This page tracks a search among 13 zirconium-doped crystals. The goal is a change in volume per atom of 2.045 %, give or take 0.100 %. Candidates are calculated one by one with r2SCAN+D3(BJ)-ATM in the unnamed code.

The table below shows the distance to the site's neighbours for each candidate. These values come from earlier calculations.

```
candidate    crystal structure                      defect  mean distance to neighbours (Å)
ThPtSn            half-Heusler  Zr-doped, cell of 24 atoms                           2.7823
HfTi2Pt4Sb4              I-42m  Zr-doped, cell of 44 atoms                           2.7041
Hf3Te2S4                  P3m1  Zr-doped, cell of 36 atoms                           2.5884
Nb2O5                     C2/c  Zr-doped, cell of 28 atoms                           2.0971
TiTe2                CdI2 type  Zr-doped, cell of 27 atoms                           2.8619
HgTe               zinc blende  Zr-doped, cell of 32 atoms                           2.8267
Mg2TaN3                   C2/m  Zr-doped, cell of 36 atoms                           2.1811
Ga2O3                     C2/m  Zr-doped, cell of 30 atoms                           1.9652
Na3VO4                   I-42m  Zr-doped, cell of 32 atoms                           1.9618
Pd                         fcc  Zr-doped, cell of 27 atoms                           2.7573
InAs               zinc blende  Zr-doped, cell of 54 atoms                           2.6176
NbB2                    P6/mmm  Zr-doped, cell of 24 atoms                           2.4642
KNbO3                     Amm2  Zr-doped, cell of 40 atoms                           2.0921
```

For zirconium-doped crystals, earlier results link distance to the site's neighbours and change in volume per atom. As the distance to the site's neighbours rises, the change in volume per atom usually falls. The choice follows that link.

1. First up is Zr-doped InAs, with a change in volume per atom of 0.519 %.
2. This is too low. So we pick a crystal with a smaller distance to the site's neighbours: Zr-doped Mg2TaN3, at 2.1811 Å. It gives 1.261 %.
3. The value falls short. Zr-doped Ga2O3 has a smaller distance to the site's neighbours, namely 1.9652 Å. We calculate it and get 4.451 %.
4. Drawing a straight line through the last two results gives a distance to the site's neighbours of about 2.1280 Å. We pick Zr-doped Nb2O5, whose distance to the site's neighbours of 2.0971 Å is closest. It gives 2.203 %.

After four runs, the search ends without a match. The results point to a distance to the site's neighbours between 2.0971 Å and 2.1811 Å for the wanted crystal. No candidate left to try has a distance to the site's neighbours in that window. The nearest value came from Zr-doped Nb2O5, with 2.203 %.